The question in this part is which of 12 crystals that contain copper has a maximum zone-centre phonon frequency without LO shift of 167.0 cm⁻¹, within 6.0 cm⁻¹, where the maximum zone-centre phonon frequency without LO shift is calculated for one candidate at a time with PET-OMat-S in UPET 0.3.1. Since the mean atomic mass is already available for every candidate, it is given in the following table.

```json
[
  {"candidate": "CaAlCuAs2", "structure": "Pmmm", "mean atomic mass (u)": 56.09},
  {"candidate": "CuAgIr", "structure": "P3m1", "mean atomic mass (u)": 121.21},
  {"candidate": "CuMo", "structure": "P4/nmm", "mean atomic mass (u)": 79.75},
  {"candidate": "GaNiCu", "structure": "P3m1", "mean atomic mass (u)": 63.99},
  {"candidate": "La2Ni5Cu5", "structure": "Amm2", "mean atomic mass (u)": 74.08},
  {"candidate": "Co3Cu5Ru2", "structure": "P-6m2", "mean atomic mass (u)": 69.67},
  {"candidate": "Ce4Cu2AgAu", "structure": "Pmmm", "mean atomic mass (u)": 124.05},
  {"candidate": "KCuTeN2", "structure": "P-4m2", "mean atomic mass (u)": 51.65},
  {"candidate": "Co9Cu5", "structure": "P3m1", "mean atomic mass (u)": 60.58},
  {"candidate": "Ta4Co6CuAg", "structure": "Cm", "mean atomic mass (u)": 104.07},
  {"candidate": "TiNiCuW", "structure": "F-43m", "mean atomic mass (u)": 88.49},
  {"candidate": "CuAg3Pd2Sn2", "structure": "Pm", "mean atomic mass (u)": 104.68}
]
```

For crystals that contain copper, earlier results indicate that a higher mean atomic mass usually goes together with a lower maximum zone-centre phonon frequency without LO shift. This helped in deciding which candidate to try.

Starting with La2Ni5Cu5, the maximum zone-centre phonon frequency without LO shift comes out as 291.3 cm⁻¹. The value is above the target, so the search moves to a candidate with a higher mean atomic mass. This is Ce4Cu2AgAu, whose mean atomic mass is 124.05 u, and it gives 171.3 cm⁻¹. This meets the target of 167.0 cm⁻¹ within the tolerance, so the search ends with this crystal after two runs.